Which share of Mo replaced by Ta gives Mo (bcc) a lattice parameter a of 3.207 Å, within 0.007 Å? Each run is an LDA calculation in GPAW. The available settings are 0, 37.5, 50, 75 and 100 %, and no runs can be made at other values.

Initial setting 50 % gives 3.171 Å. The value is below the target, and the direction is not yet known. Second run at 100 % gives 3.252 Å.

The last two points put the target near 72 % on a straight line. Run at 75 %, the nearest available, gives 3.211 Å. That is near enough to 3.207 Å, so the search ends after three runs.

Each run from the text above is listed below in the sequence in which it was done.

```
share replaced (%)	a (Å)
50	3.171
100	3.252
75	3.211
```